Finding the biaxial strain in the (0001) plane that gives TiCo6Mo (P-6m2) a chosen density

At which biaxial strain in the (0001) plane does the density of TiCo6Mo (P-6m2) reach 9.511 g/cm³, to within 0.030 g/cm³? Calculations with PBEsol in the unnamed code are used to find out. Only the settings -2.4, -1.2, 0, +1.2 and +2.4 % are available for calculation.

Starting at 0 %, we obtain 9.370 g/cm³. So far the result is too low. Given that stretching a crystal usually lowers its density, the setting on the side indicated is -1.2 %, and it yields 9.532 g/cm³.

Since this is close enough to 9.511 g/cm³, the search ends at this point. To reach 9.511 g/cm³ exactly, interpolation between the runs suggests a setting of about -1.04 %.